Which pressure gives Co2NiRuSi8 (Cmmm) a lattice parameter c of 3.77 Å, to within 0.01 Å? PBEsol runs in VASP settle this. The accessible settings are limited to 0, 2.5, 5, 7.5 and 10 GPa.

Starting at 10 GPa, the result is 3.73 Å.

The result so far is too low. As pressure usually shortens the lattice parameters, the search moves to 7.5 GPa, which yields 3.74 Å.

A linear estimate from the last two runs gives about 0.0 GPa. The next run uses the nearest setting, 0 GPa, and gives 3.79 Å.

By a straight line through the last two points, the target lies at about 3.0 GPa. 2.5 GPa is nearest and gives 3.77 Å.

This lies within the tolerance of the target, so no further run is needed. Total: four runs.

All runs described above, in the order they were made:

| pressure (GPa) | c (Å) |
|---|---|
| 10 | 3.73 |
| 7.5 | 3.74 |
| 0 | 3.79 |
| 2.5 | 3.77 |